Target: an interlayer binding energy of 0.285 J/m², within 0.010 J/m². Candidates: 11 sheets that contain selenium. Each is calculated with PET-OMat-S+D3(BJ) in UPET, one at a time. The table below lists the layer spacing of each candidate from earlier calculations.

| candidate | form | layer spacing (Å) |
|---|---|---|
| MoSe2 | turned 180°, Se over Mo | 6.40 |
| HfSe2 | turned 180°, Se over Hf | 6.18 |
| PtSeS | turned 180°, Se over S | 5.97 |
| TiSe2 | parallel, Se over Ti | 6.10 |
| Al2TeSe | parallel, Se over Al | 8.28 |
| GaInSeS | turned 180°, Se over In | 8.05 |
| InSbTeSe2 | parallel, Te over In | 9.66 |
| BiSbTeSe2 | parallel, Se over Se | 10.68 |
| WTeSe | parallel, Te over a hollow | 6.65 |
| GaSe | turned 180°, Se over Ga | 7.97 |
| In2SeS | parallel, Se over S | 8.91 |

Earlier data on sheets that contain selenium show a trend. A larger layer spacing mostly comes with a lower interlayer binding energy. The search begins with Al2TeSe. The calculated interlayer binding energy is 0.270 J/m². The result falls short of the target. We move to GaSe, with a smaller layer spacing of 7.97 Å, and get 0.283 J/m². This crystal is the one that was looked for.